# Searching crystals that contain antimony for a target volume per atom

Which of 14 crystals that contain antimony has a volume per atom of 24.8 Å³, within 0.5 Å³? We calculated the volume per atom with r2SCAN in VASP 6.6.1, one candidate at a time.

The table lists the mean atomic mass of each candidate, which was already known.

| candidate | structure | mean atomic mass (u) |
|---|---|---|
| InCo2Sb | P2_1 | 88.6 |
| Ga3In2SbAs4 | I-4m2 | 86.0 |
| CsZnSb | P-6m2 | 106.7 |
| Sr2BiSb2P | Imma | 109.8 |
| Zn2SiSnSb4 | I-4 | 95.6 |
| Ga5Sb4N | Imm2 | 85.0 |
| Al3InSb2As2 | Pmm2 | 73.6 |
| AlGa6InSb8 | F-43m | 95.9 |
| YMg2SbC | P4/mmm | 54.3 |
| GaIn2Sb3 | Imm2 | 110.8 |
| Ga2B2Sb3As | Pm | 75.2 |
| Ga6Sb3AsP2 | P31m | 76.7 |
| Al2InSb2As | P3m1 | 81.2 |
| LiSbSe2 | R-3m | 71.7 |

We guided the choice by a trend seen in earlier results for crystals that contain antimony. Those with a higher mean atomic mass mostly show a larger volume per atom.

The first candidate is Zn2SiSnSb4. Its volume per atom is 29.5 Å³.

To lower the result, we chose Al2InSb2As, whose mean atomic mass is lower (81.2 u). This gives 29.0 Å³.

The result exceeds the target. LiSbSe2, with its lower mean atomic mass of 71.7 u, gives 23.1 Å³.

The linear estimate for the mean atomic mass is 74.4 u. Among those left, Ga2B2Sb3As is closest, at 75.2 u. Its value is 22.2 Å³.

For Ga2B2Sb3As, the value went the wrong way. The mean atomic mass alone does not decide the result. To raise the result, we chose Ga6Sb3AsP2, whose mean atomic mass is higher (76.7 u). This gives 24.8 Å³.

The result lies within the tolerance. This crystal is the one sought for a target of 24.8 Å³, found after five runs.